### Share of Se replaced by Te as a means of fixing the volume per atom of Pt3Se4S2 (R3)

The question is at which share of Se replaced by Te the volume per atom of Pt3Se4S2 (R3) comes to 20.11 Å³ to within 0.06 Å³. It is answered by calculations with PBEsol in VASP. The protocol allows calculations at 0, 25, 50, 75 and 100 % and at no intermediate or further settings.

Starting at 50 %, the calculation yields 20.29 Å³.

This is too high. As the direction is not yet known, a second run is made at 25 %, giving 20.13 Å³. That lies within the tolerance, and no further runs are needed.